Tuning the volume per atom of SnF4 (I4/mmm) by biaxial strain in the (001) plane

Target: volume per atom of 12.534 Å³ for SnF4 (I4/mmm), within 0.030 Å³. Setting to vary: biaxial strain in the (001) plane. Calculations with LDA in CP2K 2026.2. The available settings are -1.6, -0.8, 0, +0.8 and +1.6 %. Nothing in between can be run.

First run at 0 %: 12.196 Å³. +0.8 % is next, because stretching a crystal usually gives it more volume and the value so far is too low. It gives 12.369 Å³. A line through the last two points hits the target near +1.56 %. Closest option is +1.6 %. Got 12.540 Å³. The result is within the tolerance. The search is finished after three runs.